# Finding the biaxial strain in the (001) plane that gives KSbS2 (C2/c) a chosen density

The density of KSbS2 (C2/c) is to be brought to 3.292 g/cm³, within 0.010 g/cm³, by choosing the biaxial strain in the (001) plane. PBEsol calculations in VASP are used. The possible settings are -2, -1, 0, +1 and +2 %. Values between them were not calculated.

The first run, at 0 %, gives 3.258 g/cm³. The result so far was too low. Since stretching a crystal usually lowers its density, the next run used -2 %. It gave 3.368 g/cm³.

A linear estimate from the last two runs puts the target near -0.6 %. The closest setting is -1 %, which gives 3.312 g/cm³. Between the neighbouring settings -1 % and 0 %, the result crosses the target of 3.292 g/cm³. Both results remain outside the tolerance. Of the two, -1 % comes closest, with 3.312 g/cm³. By a straight line, the target would be reached at about -0.6 %.